## PbF2 (fluorite): locating the pressure that yields a chosen transverse speed of sound

The aim is to find the pressure that brings the transverse speed of sound of PbF2 (fluorite) to 1.529 km/s, within a tolerance of 0.004 km/s. The calculations are carried out with PET-OMAD-S in UPET. The accessible settings are limited to 5, 10, 15 and 20 GPa, and the answer is therefore confined to these values.

The first run, at 10 GPa, gave 1.520 km/s.

As the value is too low and the direction is not yet known, a second point was calculated at 5 GPa. The result was 1.529 km/s. The target is thus met within the tolerance, and the search concludes.